Finding a crystal with a wanted minimum direct gap among crystals that contain tin

Among 10 crystals that contain tin, I looked for one with a minimum direct gap of 1.18 eV, within 0.03 eV, calculating the minimum direct gap with rVV10 in VASP 6.6.1 for one candidate at a time. For each candidate, the volume per atom has been calculated previously and is given in the following table.

| candidate | structure | volume per atom (Å³) |
|---|---|---|
| Sn4Te2SeS | Pm | 31.253 |
| HfSnSe2S2 | P3m1 | 24.864 |
| CdSnO2 | Cmc2_1 | 15.927 |
| In2CdSnO4 | P4mm | 18.175 |
| SnTe | Pnma | 34.281 |
| GeSnTeSe | R3m | 29.363 |
| CdSnO2 | P4mm | 17.969 |
| SnSeS | P2_1/m | 25.402 |
| Sc2SnTe4 | R-3m | 31.873 |
| GeSn3O4 | Cm | 17.811 |

In earlier results for crystals that contain tin, the volumes per atom and minimum direct gaps mostly move in opposite directions, a larger volume per atom going with a smaller minimum direct gap. I used this when choosing among the candidates.

For SnTe, the first candidate, the result was 0.48 eV. That is too low, so I took a crystal with a smaller volume per atom next: HfSnSe2S2, with a volume per atom of 24.864 Å³. It gave 1.14 eV. As the value was too low, I moved to In2CdSnO4, whose volume per atom of 18.175 Å³ is smaller. It gave 0.34 eV. Against the rule of thumb, In2CdSnO4 took the value away from the target, which shows that the volume per atom is not all that counts. The search continued from there. As the value was too low, I moved to CdSnO2 (Cmc2_1), whose volume per atom of 15.927 Å³ is smaller. It gave 1.19 eV. That result identifies the crystal I was looking for, and no further candidates were examined.